Target: mean nearest-neighbour distance of W (bcc) equal to 2.7172 Å (tolerance 0.0020 Å). Varied: pressure. Method: PBEsol, Quantum ESPRESSO. No runs are provided outside the set 0, 5, 10 and 15 GPa.

The first run, at 10 GPa, gives 2.7039 Å.

Value so far: too low. Physically, pressure usually brings the atoms closer together. The search therefore moves to 0 GPa, with the result 2.7298 Å.

A linear estimate based on the last two runs gives 4.9 GPa. The closest available setting is 5 GPa. It yields 2.7165 Å.

That lies within the tolerance, so no further runs are made.